We look for the biaxial strain in the (110) plane at which AlB3N4 (P-4m2) has a volume per atom of 6.75 Å³. A deviation of up to 0.03 Å³ is accepted. Each run is an SCAN calculation with VASP. Runs can be done at -3, -1.5, 0, +1.5 and +3 % and nowhere else. Any answer has to come from one of these settings.

The search begins at 0 %, with a result of 6.89 Å³. So far the result is too high. From physics, stretching a crystal usually gives it more volume. The next setting is chosen on the side this points to. −3 % gives 6.61 Å³. A linear estimate from the last two points puts the target near −1.5 %. We run −1.5 %, the closest setting. It gives 6.75 Å³. This matches 6.75 Å³ within the tolerance. No further runs are needed.